**Share of Al replaced by Ga as a handle on the lattice parameter a of AlN (rock salt)**

The question here is which share of Al replaced by Ga brings the lattice parameter a of AlN (rock salt) to 4.064 Å, with a tolerance of 0.010 Å. The runs were done with PET-OMat-S in UPET 0.3.1. Only the settings 0, 25, 50, 75 and 100 % are available for runs.

Our first run is at 50 %. It yields 4.175 Å. We are above the target and cannot yet tell which way to move, so we run at 100 %. The result is 4.275 Å.

The last step went the wrong way, so we turn to 25 %, on the other side. It gives 4.123 Å. Still short of the target, so we move on to 0 %, which gives 4.068 Å. That is close enough to the target of 4.064 Å, and the search stops.